# Searching crystals of space group I-4m2 for a target maximum zone-centre phonon frequency without LO shift

Which of 12 crystals of space group I-4m2 has a maximum zone-centre phonon frequency without LO shift of 902.85 cm⁻¹, within 30.00 cm⁻¹? We calculate the maximum zone-centre phonon frequency without LO shift candidate by candidate with PBEsol in VASP.

We take the mean nearest-neighbour distance of each candidate from earlier calculations and collect it in the table below.

```
candidate  mean nearest-neighbour distance (Å)
Al2BAs2P                                  2.26
Sc2AlInN4                                 2.13
MgCd2S3                                   2.49
In3SbAs2                                  2.68
RbMg2AsSe                                 2.67
Si3GeSn2                                  2.51
Mg4CdS5                                   2.45
TiSiSn2O8                                 1.78
Cd3TeSe2                                  2.67
Mg2HgSe2S                                 2.53
ZrSi2SnO8                                 1.72
AlGa4P5                                   2.36
```

Among crystals of space group I-4m2, a larger mean nearest-neighbour distance has mostly gone together with a lower maximum zone-centre phonon frequency without LO shift in earlier results, and the search makes use of this.

We begin with Cd3TeSe2 and find 178.63 cm⁻¹. Since the result is too low, we go to a smaller mean nearest-neighbour distance: TiSiSn2O8, at 1.78 Å, gives 917.54 cm⁻¹. With 917.54 cm⁻¹, TiSiSn2O8 reaches the target of 902.85 cm⁻¹. We stop after two runs.